Biaxial strain in the (001) plane as a handle on the volume per atom of Si (diamond)

The goal is to find the biaxial strain in the (001) plane at which the volume per atom for Si (diamond) comes to 20.02 Å³, within 0.03 Å³. I ran r2SCAN calculations in GPAW at several settings. The calculations can only be done at -2.4, -1.6, -0.8 and 0 %. Any answer has to come from that set.

At 0 %, the first calculation comes out at 20.23 Å³. The current value is too high, and stretching a crystal usually gives it more volume. That makes -1.6 % the sensible next step. It gave 19.81 Å³. A straight-line fit to the last two runs points to about -0.80 %. The nearest setting is -0.8 %, with a result of 20.02 Å³. That sits within the tolerance of the target, so no further runs are needed. Total: three runs.

Here is the complete set of runs in the order they were made:

```
strain (%)  volume per atom (Å³)
0                          20.23
-1.6                       19.81
-0.8                       20.02
```